A crystal with a chosen band gap from among crystals of two elements

The question here is which of 11 crystals of two elements has a band gap of 1.240 eV, within 0.100 eV. The band gap is calculated with HSE06 in the unnamed plane-wave code, for one candidate at a time. It should be said that the structures were not relaxed in these calculations but had been relaxed beforehand with r2SCAN+rVV10.

The candidates are listed below together with their mean atomic mass, which is known already.

| candidate | structure | mean atomic mass (u) |
|---|---|---|
| BeC2 | rutile | 11.01 |
| CO2 | rutile | 14.67 |
| MoTe2 | P6_3/mmc | 117.05 |
| NiSe2 | CdI2 type | 72.21 |
| MgC2 | rutile | 16.11 |
| PbS | rock salt | 119.63 |
| GeS | rock salt | 52.34 |
| Ge2Te3 | P-31m | 105.61 |
| SnTe | Pnma | 123.16 |
| ZnS | Cmcm | 48.72 |
| WS2 | R3m | 82.65 |

Earlier results for crystals of two elements show that those with a higher mean atomic mass mostly have a smaller band gap. This guides the choice among the candidates. We begin with PbS, for which the calculation gives 0.807 eV. Being too low, this points towards a lower mean atomic mass. The candidate MoTe2, with a mean atomic mass of 117.05 u, gives 1.188 eV. The value lies within the tolerance, so this is the crystal the search was meant to find.